# Change in volume per atom among point defects in crystals that contain cobalt

The question considered here is which of 8 point defects in crystals that contain cobalt has a change in volume per atom of 1.9 %, within 0.1 %. The change in volume per atom is calculated for one candidate at a time with SevenNet-l3i5+D3(BJ) in SevenNet 0.13.0. Earlier calculations provide the distance to the site's neighbours for every candidate. These values are given in the following table.

| candidate | crystal structure | defect | mean distance to neighbours (Å) |
|---|---|---|---|
| GaCo3SnS2 | R-3m | Al-doped, cell of 28 atoms | 2.6115 |
| NbCoSn | I-4m2 | Fe-doped, −1.5% biaxial strain in the (001) plane, cell of 24 atoms | 2.5242 |
| LiCoO2 | R-3m | Pb-doped, +2% biaxial strain in the (0001) plane, cell of 52 atoms | 2.1710 |
| Sr2LiCoN2 | P4_2/mnm | Ca-doped, cell of 24 atoms | 2.2308 |
| CoSi | P2_13 | 6.25% Al | 2.5635 |
| La2MgCoO6 | R-3 | Ir-doped, cell of 40 atoms | 1.9795 |
| Co4Si3Ge | R3 | Cu-doped, cell of 32 atoms | 2.5715 |
| ZrCoBi | half-Heusler | Sb-doped, cell of 24 atoms | 2.6272 |

Within point defects in crystals that contain cobalt, earlier calculations show that a smaller change in volume per atom mostly accompanies a larger distance to the site's neighbours. Candidates are chosen with this in mind.

1. The search begins with Al-doped GaCo3SnS2. Its change in volume per atom is calculated to be -0.4 %.
2. As the result falls short of the target, the next candidate should have a smaller distance to the site's neighbours. Pb-doped LiCoO2, with 2.1710 Å, gives 4.6 %.
3. As the result exceeds the target, the next candidate should have a larger distance to the site's neighbours. CoSi with 6.25% Al, with 2.5635 Å, gives 1.9 %.

Its value lies within the tolerance, and this crystal is accordingly the one that was sought. The search required three runs.